Finding the biaxial strain in the (0001) plane that gives Bi2Te3 (R-3m) a target in-plane stress

Which biaxial strain in the (0001) plane gives Bi2Te3 (R-3m) an in-plane stress of 0.6 GPa, to within 0.1 GPa? Runs with PBE+D3(BJ) in the unnamed plane-wave code settle the question. Only the settings -1.6, -0.8, +0.8 and +1.6 % are available for runs.

At −1.6 %, the first calculation yields −1.0 GPa. So far the result is too low. We know that more stretching needs more tensile stress. This tells us which side to search, and the next run uses −0.8 %, which gives −0.4 GPa. The last two runs, joined by a straight line, suggest about +0.53 %. The closest available choice is +0.8 %, and it yields 0.6 GPa. That meets the target within the tolerance. The search ends here, after three runs.